## The biaxial strain in the (001) plane required for a given mean nearest-neighbour distance of ZrPtSi (half-Heusler)

Calculations with PBE in GPAW are used to find the biaxial strain in the (001) plane at which the mean nearest-neighbour distance of ZrPtSi (half-Heusler) comes to 2.6529 Å, allowing a deviation of 0.0006 Å. Only the settings -1.5, -1, -0.5 and 0 % are accessible to calculation.

The search begins at -1 %, where the value obtained is 2.6453 Å. The value obtained so far is too low. Since stretching a crystal usually moves its atoms apart, the next run is made at -0.5 %, which gives 2.6489 Å.

A straight line through the last two runs reaches the target at about +0.06 %. The nearest available setting is 0 %, which gives 2.6528 Å. It agrees with the target of 2.6529 Å within the tolerance, which concludes the search.

The table below records each run in the sequence in which it was performed.

| strain (%) | mean nearest-neighbour distance (Å) |
|---|---|
| -1 | 2.6453 |
| -0.5 | 2.6489 |
| 0 | 2.6528 |